**SiGe (P3m1) and its band gap: a scan of biaxial strain in the (0001) plane**

The aim is to find the biaxial strain in the (0001) plane at which the band gap of SiGe (P3m1) reaches 0.35 eV, to within 0.01 eV. This is determined from calculations with PBE in ABINIT. These calculations start from structures that had already been relaxed with PBEsol. Results can only be obtained for 0, +1, +2 and +3 %.

Starting at +2 %, the result is 0.20 eV. The value is below the target. One run alone does not indicate the direction, so a second is made at +3 %, giving 0.00 eV.

The last two runs, joined by a straight line, reach the target at approximately +1.3 %. The next run is therefore at +1 %, which gives 0.35 eV. This meets the target within the tolerance, so the search is complete after three runs.